Which of 9 films that contain chromium has a work function of 4.81 eV, within 0.06 eV? We calculate the work function candidate by candidate with PBEsol in VASP 6.6.1.

The following table gives the mean nearest-neighbour distance of the candidates, as obtained in earlier calculations.

| candidate | crystal structure | film | mean nearest-neighbour distance (Å) |
|---|---|---|---|
| Cr4AlSi(110) | – | 8 Å, Si at the surface | 2.34 |
| Nb2CrFe(110) | P4/mmm | 4.3 Å | 2.44 |
| CrB4(110) | Immm | 4.9 Å | 1.75 |
| CrP2(100) | C2/m | 10.6 Å | 2.29 |
| CrB2(11-20) | P6/mmm | 5.9 Å | 1.86 |
| CrSi2(0001) | P6_422 | 10.5 Å | 2.39 |
| CrFeAs2(010) | Pmc2_1 | 12.1 Å | 2.32 |
| NaCrS2(11-20) | R-3m | 3.5 Å | 2.39 |
| TaCrO4(100) | Cmmm | 9.7 Å | 1.91 |

Among films that contain chromium, a larger mean nearest-neighbour distance has mostly gone together with a smaller work function in earlier results, and the search makes use of this. The first candidate is CrFeAs2(010), and its work function comes out as 3.87 eV. Since the result is too low, we go to a smaller mean nearest-neighbour distance: TaCrO4(100), at 1.91 Å, gives 4.84 eV. With its value inside the tolerance around the target of 4.81 eV, this crystal completes the search after two runs.